Band gap of BaSrZr2O6 (P4/mmm) as a function of shear strain between [100] and [001]

For BaSrZr2O6 (P4/mmm), we look for the shear strain between [100] and [001] that gives a band gap of 2.941 eV within 0.020 eV. The band gap is calculated with PBE, using CP2K 2026.2. Before these calculations, the structures had been relaxed with PBEsol, which is a different method. For this question, the set of allowed settings is fixed: 0, +2.25, +4.5 and +6.75 %.

The first setting tried is 0 %, which gives 3.231 eV. The result of the first run, made at the edge of the range of settings, was above the target. This leaves settings on one side only. Of these, +4.5 % is run next, with the result 3.045 eV. The linear estimate from the last two runs is about +7.0 %. At +6.75 %, the nearest available setting, the result is 2.927 eV. This is within the tolerance, so the search ends.